Using r2SCAN+D3(BJ) in VASP 6.6.1, candidates from 16 crystals that contain gallium are calculated one after another to find a minimum direct gap of 0.86 eV, within 0.07 eV. Each candidate's mean nearest-neighbour distance, known from earlier calculations, appears in the following table.

```
candidate            mean nearest-neighbour distance (Å)
Ga3AsP2 (P3m1)                                      2.36
GaN (wurtzite)                                      1.94
GaB7P8 (Pmm2)                                       1.88
GaAlAs2 (Pmn2_1)                                    2.44
ZnGa2S4 (R-3m)                                      2.27
GaIn3Te2S2 (P3m1)                                   2.64
GaInTe2 (R3m)                                       2.68
AlGa2InAs4 (R3m)                                    2.46
Ga2TeSe (Cm)                                        2.48
GaIn3Se4 (P3m1)                                     2.60
AlGa2BP4 (Pmm2)                                     2.10
Ga2In2Se3S (Cm)                                     2.51
GaH2N (P3m1)                                        1.29
GaIn7Te4Se4 (Pm)                                    2.68
Ga6In2Te3Se5 (P3m1)                                 2.53
Ga4Se3S (Cm)                                        2.41
```

Earlier results for crystals that contain gallium show that those with a larger mean nearest-neighbour distance mostly have a smaller minimum direct gap, and this guides the choice. The search opens with GaH2N, which gives 3.94 eV. Too high. Next comes GaIn3Se4, whose mean nearest-neighbour distance is larger, at 2.60 Å, and its result is 0.78 eV. The last two results, joined by a straight line, point to a mean nearest-neighbour distance near 2.57 Å. Next is Ga6In2Te3Se5, whose mean nearest-neighbour distance of 2.53 Å is closest, and it gives 0.85 eV. Thus the crystal being looked for is found after three runs.